This search concerns YHfCoNi (Pmc2_1). We want the strain along [100] under uniaxial stress at which its mean nearest-neighbour distance is 2.6056 Å, within 0.0007 Å. All runs use PBE in CP2K. The available settings are 0, +0.8, +1.6 and +2.4 %. No other values can be used.

The first run is at 0 %. It gives 2.5958 Å.

So far the result is too low. We use a known fact here: stretching a crystal usually moves its atoms apart. This points to +0.8 %, which gives 2.6000 Å.

A linear estimate from the last two runs gives about +1.87 %. The nearest setting available is +1.6 %. There we get 2.6052 Å.

We are close enough to 2.6056 Å now, so we stop. In total we made three runs.